## Finding the pressure that gives TiSi2GeO8 (P3m1) the lattice parameter a we want

We want the pressure at which the lattice parameter a of TiSi2GeO8 (P3m1) reaches 5.4582 Å, within 0.0100 Å, and we find it with rigid-ion Morse calculations in LAMMPS 22 Jul 2025. The runs are limited to 0, 5, 10, 15 and 20 GPa, and nothing in between.

Running first at 5 GPa, we get 5.3780 Å.

Right now we are too low. Here the physics helps: pressure usually shortens the lattice parameters. That points us to 0 GPa, which gives 5.4581 Å. We are within the tolerance now, so we can stop. In total it takes two runs.